# The biaxial strain in the (110) plane at which Ba2ZrTiO6 (Fm-3m) reaches a target strain normal to the plane

Which biaxial strain in the (110) plane yields a strain normal to the plane of 0.77 % (within 0.10 %) for Ba2ZrTiO6 (Fm-3m)? We answer with PBE calculations in CP2K. Runs are possible at -1.6, -0.8, +0.8 and +1.6 %, and at no other setting.

The search begins at +0.8 %, which gives -0.49 %.

The current result is too low. We use the fact that a crystal that is stretched in a plane usually gets thinner across it and choose -1.6 % as the next setting. This run gives 1.00 %.

The target lies between the results at -1.6 % and +0.8 %, so we run at -0.8 %, between them. It gives 0.49 %.

The target 0.77 % lies between the results for -1.6 % and -0.8 %, which are neighbouring settings, but neither result falls within the tolerance. The closest is -1.6 %, with 1.00 %. A straight line between the two results reaches the target at about -1.24 %.

All runs from the steps above appear below, in the order of calculation.

<table>
<tr><th>strain (%)</th><th>normal strain (%)</th></tr>
<tr><td>0.8</td><td>-0.49</td></tr>
<tr><td>-1.6</td><td>1.00</td></tr>
<tr><td>-0.8</td><td>0.49</td></tr>
</table>